### Search among crystals that contain tungsten for a wanted formation energy

The task was to find which of 11 crystals that contain tungsten had a formation energy of -1.152 eV/atom, within 0.080 eV/atom. The formation energy was calculated with PBE in CP2K for one candidate at a time. For each candidate, the volume per atom was available from previous calculations. These values are listed here.

| candidate | volume per atom (Å³) |
|---|---|
| TaWN2 (Imm2) | 10.504 |
| TiWN2 (Pmm2) | 9.929 |
| Ti2WMoSi4 (Pmm2) | 14.754 |
| TaW4 (C2/m) | 16.347 |
| ReWMoS9 (P3m1) | 27.174 |
| ZrWO5 (Pmn2_1) | 14.674 |
| NbW3CN3 (Cm) | 12.424 |
| AlInCu2W4O16 (C2) | 11.454 |
| Zr2WMoSi4Ge4 (Pmm2) | 16.047 |
| TiTaW2 (P4mm) | 16.640 |
| Ru2W2Si7Ge (Pm) | 13.819 |

For crystals that contain tungsten, earlier results had shown that the volume per atom and the formation energy mostly rose together, with a larger volume per atom giving a higher formation energy. We relied on this when choosing. First, ReWMoS9 was calculated, giving a formation energy of 0.018 eV/atom. That was too high, so a crystal with a smaller volume per atom came next: TiTaW2, whose volume per atom was 16.640 Å³. It gave -0.002 eV/atom. Because the last result was too high, TaWN2, with a smaller volume per atom of 10.504 Å³, was calculated next and gave -0.709 eV/atom. With the result too high, we chose TiWN2, whose volume per atom of 9.929 Å³ was smaller. Its calculation gave -1.108 eV/atom. This was the crystal in question, found after four runs.